The question is which biaxial strain in the (100) plane brings the mean nearest-neighbour distance of BaLi4MgSi2 (Pmm2) to 2.696 Å, with a tolerance of 0.002 Å. It is answered with r2SCAN calculations in VASP 6.6.1. No runs can be made at settings other than -3.6, -2.4, -1.2 and 0 %.

The search begins at 0 %, which gives 2.703 Å. The last result is too high. Given that stretching a crystal usually moves its atoms apart, the search moves to −2.4 %. This setting yields 2.685 Å. A straight line through the last two runs reaches the target at about −0.9 %. The nearest available setting is −1.2 %, which gives 2.695 Å. The value falls inside the tolerance, which ends the search.